### Finding a crystal with a chosen longitudinal speed of sound among crystals that contain indium

Candidates are calculated one after another until one has a longitudinal speed of sound of 4.02 km/s, within 0.10 km/s. The pool holds 8 crystals that contain indium. The method is revPBE in SIESTA. Each candidate has a volume per atom from earlier calculations. These values are collected in the table.

| candidate | structure | volume per atom (Å³) |
|---|---|---|
| In8CoCuPd2 | P422 | 21.20 |
| ScInO3 | cubic perovskite | 13.66 |
| InAs | zinc blende | 30.82 |
| InAlN2 | P-4m2 | 13.37 |
| ScInN2 | P-4m2 | 15.74 |
| YIn2N3 | P-3m1 | 13.96 |
| InPt3 | Cu3Au type | 16.96 |
| InBN2 | P-4m2 | 10.42 |

Among crystals that contain indium, a larger volume per atom mostly goes with a lower longitudinal speed of sound. This rule comes from earlier results. It is used to pick the next candidate.

The search starts with ScInO3. The result is 5.85 km/s. The target is lower. Hence In8CoCuPd2 is tried, whose volume per atom is larger at 21.20 Å³. Its value is 3.39 km/s. The linear estimate from the last two results is a volume per atom of roughly 19.27 Å³. InPt3, with 16.96 Å³, is the closest of those left, and its result is 3.96 km/s. This crystal is the one that was looked for.